### Screening of crystals of space group I4/mmm for a target density

Calculations with PBEsol in VASP are used to find, among 11 crystals of space group I4/mmm, one with a density of 6.12 g/cm³ within 0.20 g/cm³. Each calculation treats a single candidate. For all candidates the mean atomic mass is available in advance. It is listed below.

```
candidate,mean atomic mass (u)
Zn4CI4,86.79
Nd2TeO2,89.62
VAl3,32.97
Rb5Cd2As3,87.69
ScZn2Ge2,64.20
MnGaNi2,60.51
MgIn2O4,45.42
MnBe12,12.54
Ag2Se,98.24
MgIn2,84.65
Na3Sb,47.68
```

Among crystals of space group I4/mmm, a higher mean atomic mass has mostly gone with a higher density in earlier results, and the choice is made accordingly. The search begins with Na3Sb. Its density is 3.08 g/cm³. Since the value is too low, the search moves to a higher mean atomic mass and takes Nd2TeO2 (89.62 u), which yields 7.52 g/cm³. By a linear estimate, the target corresponds to a mean atomic mass of about 76.40 u. The candidate nearest to this, MgIn2 at 84.65 u, yields 5.97 g/cm³. Since this crystal matches the target of 6.12 g/cm³, the search concludes with it.